This search concerns Cs (bcc): which share of Cs replaced by K gives a density of states near the Fermi level of 0.908 states/eV per atom, within 0.020 states/eV per atom? Each run is an SCAN calculation in VASP. Only the settings 0, 25, 50 and 75 % are available, so the search is limited to these values.

The first run, at 75 %, gives 0.837 states/eV per atom.

The value from the first run, made at the extreme setting, is too low. With only one direction left, we take 25 % next. The result is 1.031 states/eV per atom.

From the last two runs, a linear estimate points to 57 %. Rounding to the nearest available setting, we run at 50 % and obtain 0.907 states/eV per atom.

This meets the target of 0.908 states/eV per atom within the tolerance. The search is complete.

Here is every run from the steps above, listed in the order we made them.

| share replaced (%) | DOS within 0.4 eV of the Fermi level (states/eV per atom) |
|---|---|
| 75 | 0.837 |
| 25 | 1.031 |
| 50 | 0.907 |